## The minimum direct gap of crystals that contain potassium and the search for a prescribed value

It is asked which of 12 crystals that contain potassium has a minimum direct gap of 2.14 eV, within 0.09 eV. The minimum direct gap is calculated with PBEsol in VASP 6.6.1 for one candidate at a time. Earlier calculations provide the formation energy for every candidate. These values are collected in the following table.

```json
[
  {"candidate": "K2PdH4", "structure": "I4/mmm", "formation energy (eV/atom)": -0.314},
  {"candidate": "KGaSnO4", "structure": "P6_3", "formation energy (eV/atom)": -1.722},
  {"candidate": "KYPdO3", "structure": "Imm2", "formation energy (eV/atom)": -1.966},
  {"candidate": "K2MgCl4", "structure": "I4/mmm", "formation energy (eV/atom)": -1.968},
  {"candidate": "KCu2BN2", "structure": "I4/mmm", "formation energy (eV/atom)": 0.022},
  {"candidate": "KYHg2Cl8", "structure": "Cm", "formation energy (eV/atom)": -1.349},
  {"candidate": "KScS2", "structure": "R-3m", "formation energy (eV/atom)": -1.803},
  {"candidate": "KHf2BiO6", "structure": "I-42m", "formation energy (eV/atom)": -2.756},
  {"candidate": "KSnAs", "structure": "P6_3mc", "formation energy (eV/atom)": -0.392},
  {"candidate": "K2HgO2", "structure": "I4/mmm", "formation energy (eV/atom)": -1.115},
  {"candidate": "KLaHfSnO6", "structure": "F-43m", "formation energy (eV/atom)": -2.744},
  {"candidate": "K3SbO3", "structure": "I-43m", "formation energy (eV/atom)": -1.565}
]
```

Earlier results for crystals that contain potassium show that those with a higher formation energy mostly have a smaller minimum direct gap. This is used to guide the choice of candidates. The calculation is first performed for KLaHfSnO6, yielding a minimum direct gap of 3.10 eV. The value is too high. The next candidate is therefore K2MgCl4, whose formation energy is higher, at -1.968 eV/atom, and for which 5.11 eV is obtained. For K2MgCl4, the result departs from the target instead of approaching it. The formation energy therefore cannot be the sole guide, and the search goes on. Since the value exceeds the target, a candidate with a higher formation energy is chosen, namely KCu2BN2 (0.022 eV/atom). The calculation yields 0.79 eV. A linear estimate from the last two results puts the target at a formation energy of about -0.600 eV/atom. The closest remaining candidate is KSnAs (-0.392 eV/atom), for which 0.47 eV is obtained. Against the expectation from the rule of thumb, the value for KSnAs lies further from the target. It follows that the formation energy is not all that matters, and further candidates are examined. A crystal with a lower formation energy is needed because the last value is too low. The choice falls on K3SbO3 (formation energy -1.565 eV/atom), which gives 3.07 eV. A straight line through the last two results places the target at a formation energy of about -1.145 eV/atom. Of the candidates left, K2HgO2 comes nearest, with -1.115 eV/atom, and it gives 2.19 eV. This crystal is therefore the one that was sought, and the search ends.